The thickness of a film with (11-20) faces at which AlGaAsP (P3m1) reaches a target ionisation energy

We search for the thickness of a film with (11-20) faces that sets the ionisation energy of AlGaAsP (P3m1) to 6.13 eV within 0.02 eV. Each run uses HSE06@PBE in GPAW. The geometries come from an earlier relaxation with r2SCAN. Calculations are available only at 3.9, 5.9, 7.9 and 9.8 Å.

The first run, at 7.9 Å, gives 5.80 eV. The result lies below the target. A second run at 3.9 Å is needed to find the direction. It yields 6.13 eV. This is within the tolerance, so no further run is needed.